Picking one of the sulfur-doped crystals by its substitution energy

We have 8 sulfur-doped crystals. We want one with a substitution energy of 3.268 eV, give or take 0.200 eV. Each candidate is calculated in turn with r2SCAN+D3(BJ)-ATM in the unnamed plane-wave code. Earlier calculations give the distance to the site's neighbours of each candidate. The table lists these values.

| candidate | crystal structure | defect | mean distance to neighbours (Å) |
|---|---|---|---|
| KMo3Se3 | P6_3/m | S-doped, cell of 28 atoms | 2.54 |
| Ba2LaTaO6 | R-3 | S-doped, cell of 30 atoms | 2.55 |
| In3P2N | P3m1 | S-doped, cell of 24 atoms | 2.68 |
| Bi2Se3 | R-3m | S-doped, cell of 35 atoms | 3.02 |
| Ta2O5 | Cmmm | S-doped, cell of 42 atoms | 2.40 |
| Ba2MgP2 | Ibam | S-doped, cell of 30 atoms | 2.61 |
| Sr3V2O8 | R-3m | S-doped, cell of 52 atoms | 2.14 |
| LaCuO3 | R-3c | S-doped, cell of 40 atoms | 2.12 |

For sulfur-doped crystals, distance to the site's neighbours and substitution energy tend to move in opposite directions. A larger distance to the site's neighbours mostly means a lower substitution energy. This trend steers the search.

We start with S-doped KMo3Se3. The result is −0.345 eV.

The last result is too low. So the next candidate has a smaller distance to the site's neighbours: S-doped LaCuO3, at 2.12 Å. It gives 3.251 eV.

S-doped LaCuO3 meets the target, with 3.251 eV. The search took two runs.